The aim is the biaxial strain in the (0001) plane at which the mean nearest-neighbour distance of MoTe2 (P6_3/mmc) comes to 2.738 Å, within 0.001 Å. The runs use rev-vdW-DF2 in Quantum ESPRESSO. The accessible settings are limited to -0.75, 0, +0.75 and +1.5 %.

The search starts at +0.75 %, which gives 2.744 Å. The current value is too high, and stretching a crystal usually moves its atoms apart. This points to -0.75 % as the next setting. It gives 2.734 Å. By a linear estimate the target lies at about -0.15 %. The run at 0 %, the nearest setting, gives 2.739 Å. This matches the target within the tolerance. The search ends here, after three runs.